Which of these 13 films that contain gallium has an ionisation energy of 4.82 eV, within 0.04 eV? The ionisation energy is calculated for one candidate at a time with RPBE in SIESTA. The structures come from an earlier relaxation with PBE. Here is the band gap of each candidate, from earlier calculations.

```
candidate,crystal structure,film,band gap (eV)
Ga2In3As2P3(100),Imm2,8.3 Å,1.25
Ga2AsP(11-20),R3m,4.0 Å,1.96
GaAs(10-10),wurtzite,10.6 Å,1.08
GaCuSe2(110),I-42d,8.0 Å,1.20
GaCuTeSe(010),Cc,8.3 Å,1.22
Ga3As2N(100),I-4m2,3.8 Å,0.35
Ga2InAs3(100),I-4m2,8.3 Å,1.10
GaAlP2(11-20),R3m,7.8 Å,1.42
LaGaO3(11-20),R-3c,8.4 Å,2.68
Al4GaAs5(100),Imm2,8.1 Å,1.28
GaInN2(110),I-42d,3.4 Å,1.61
AlGaS3(100),C2/m,15.1 Å,1.65
AlGaPN(11-20),P3m1,10.6 Å,0.52
```

For films that contain gallium, the band gap and the ionisation energy have mostly risen together in earlier results. So we pick candidates with that in mind. Candidate one is Ga3As2N(100), which gives 4.49 eV. Since the result is too low, we turn to AlGaPN(11-20), which has a larger band gap (0.52 eV). It gives 4.84 eV. That fits the target of 4.82 eV. The crystal is found after two runs.